## Finding the right biaxial strain in the (001) plane for a chosen mean nearest-neighbour distance in NbWSi4 (C2/m)

The task is to find the biaxial strain in the (001) plane at which NbWSi4 (C2/m) has a mean nearest-neighbour distance of 2.605 Å, within 0.002 Å, using CHGNet 0.3.0 calculations in the chgnet package. The calculations can only be run at a fixed set of settings: -3, -2, -1 and 0 %.

At 0 %, the starting point, the result is 2.613 Å. It is well established that stretching a crystal usually moves its atoms apart. Given that the current value is too high, -2 % is the natural next choice, and it yields 2.585 Å.

A straight line through the last two runs reaches the target at about -0.6 %. The nearest available setting is -1 %, which gives 2.604 Å. At -1 %, with 2.604 Å, the target of 2.605 Å is reached within the tolerance.